For LiTi3Se6 (P-3m1), the biaxial strain in the (0001) plane is sought at which the volume per atom equals 19.0 Å³ within 0.1 Å³. The search uses PBE+D3(BJ) as implemented in VASP. Only the settings -1.2, 0, +1.2 and +2.4 % are available for these runs.

At 0 %, the starting point, the result is 19.4 Å³. It is known that stretching a crystal usually gives it more volume. With the present value too high, the search therefore moves to −1.2 %, which returns 19.0 Å³. This falls within tolerance, so the search is complete after two runs.